Calculations with PBE in Quantum ESPRESSO 7.5 were run to find the pressure that brought the lattice parameter a of TaSbO5 (I4mm) to 5.304 Å within 0.002 Å. Runs were possible only at 0, 2.5, 5, 7.5 and 10 GPa.

The search started at 0 GPa, which gave 5.337 Å. Because pressure usually shortens the lattice parameters, and because the value so far was too high, the search continued with 2.5 GPa. This run gave 5.323 Å. A linear estimate from the last two results put the target at about 5.9 GPa. The run was made at 5 GPa, the closest setting, and gave 5.312 Å. By linear estimate from the two latest runs, the target lay near 6.8 GPa. The next run used 7.5 GPa and gave 5.304 Å. This satisfied the target value, 5.304 Å, within the tolerance. The search was stopped after four runs.